Finding the biaxial strain in the (001) plane that gives MgMn2Se3 (Cmcm) a chosen minimum direct gap

The biaxial strain in the (001) plane is varied until the minimum direct gap of MgMn2Se3 (Cmcm), calculated with PBE in VASP 6.6.1, lies within 0.01 eV of 0.76 eV. Calculations are available only at -1.5, 0, +1.5 and +3 %.

Starting at 0 %, the value is 0.56 eV. This is too low, and one run does not show which way to go, so a second run follows at +1.5 %. It gives 0.66 eV. Through the last two results, a straight line meets the target at about +3.0 %, so the next run is at +3 %. It gives 0.75 eV. The result is within the tolerance, and no further run is needed.